Finding the share of Ge replaced by C that gives SiGe (zinc blende) a wanted bulk modulus

Question: at what share of Ge replaced by C is the bulk modulus of SiGe (zinc blende) equal to 129 GPa, within 8 GPa? Method: PET-OMat-S calculations with UPET 0.3.1. Only the settings 0, 25, 50, 75 and 100 % are available for runs.

Start with 0 %: the result is 72 GPa.

The first result, taken at an end of the range, was too low. That leaves settings on one side only, so we go on with 50 %, which yields 114 GPa.

A linear estimate from the last two runs points to about 68 %, so we run at 75 %, the closest setting, and get 155 GPa.

Neither 50 % nor 75 % lands within the tolerance, although their results lie on either side of 129 GPa. Of the two, 50 % comes closest, with 114 GPa. Linear interpolation suggests the target would be met at about 59 %.